Which of the crystals that contain indium has the wanted formation energy

Here is how I searched 9 crystals that contain indium for a formation energy of −0.27 eV/atom, within 0.02 eV/atom. The runs used PET-MAD-S 1.6 in UPET, one candidate at a time. Here is the mean nearest-neighbour distance of each candidate from earlier calculations.

| candidate | structure | mean nearest-neighbour distance (Å) |
|---|---|---|
| In5Sb2P3 | Cm | 2.612 |
| GaIn3AsP3 | Pmm2 | 2.481 |
| InAgTeS | I2_12_12_1 | 2.597 |
| Ga3In5 | Pmmm | 3.129 |
| Ga2InP3 | Imm2 | 2.388 |
| InP3 | R-3m | 2.322 |
| Sc3InN4 | P4/mmm | 2.232 |
| InAg3 | Cm | 2.877 |
| Al2Ga3In2BP8 | Pm | 2.294 |

The choice follows a trend seen for crystals that contain indium: where the mean nearest-neighbour distance is larger, the formation energy is mostly higher too.

1. I started with Sc3InN4, which gave −1.64 eV/atom.
2. The value was too low, so the next candidate needed a larger mean nearest-neighbour distance. Ga3In5 has 3.129 Å. Its result was 0.09 eV/atom.
3. A linear estimate from the last two results points to a mean nearest-neighbour distance near 2.942 Å. The closest remaining candidate is InAg3 (2.877 Å). The result was 0.01 eV/atom.
4. That is too high, so I picked a crystal with a smaller mean nearest-neighbour distance: In5Sb2P3, at 2.612 Å. It gave −0.28 eV/atom.

That matches −0.27 eV/atom within the tolerance. This is the one. It took four runs.